Tuning the volume per atom of GeSnTeSe (Pm) by biaxial strain in the (001) plane

At which biaxial strain in the (001) plane does GeSnTeSe (Pm) have a volume per atom of 29.082 Å³, within 0.100 Å³? We answer this question with rev-vdW-DF2 calculations in VASP. For this question, the available settings are -3, -1.5, 0, +1.5 and +3 %, and we cannot compute any values in between.

The first run, at 0 %, gives 27.822 Å³. The current value is too low, and stretching a crystal usually gives it more volume. The next setting is therefore +1.5 %. It returns 28.488 Å³. The last two runs suggest, by a straight line, that the target lies at about +2.8 %. We therefore run at +3 %, the closest available choice, and get 29.130 Å³. This lies within the tolerance of the target, so the search ends after three runs.